## Finding the pressure at which As2H2C9S2Cl2 (P-1) reaches a given band gap

This search looked for the pressure that brought the band gap of As2H2C9S2Cl2 (P-1) to 0.738 eV, with a tolerance of 0.006 eV, using rVV10 in VASP. Runs were possible only at the following settings: 0, 0.5, 1 and 2 GPa.

The search began at 0 GPa, which gave 0.770 eV. A value that was too high came from the first run, which had used the setting at the end of the range. The search therefore continued with 0.5 GPa on the only side left, and this run gave 0.742 eV. With the result within the tolerance around the target of 0.738 eV, the search was complete after two runs.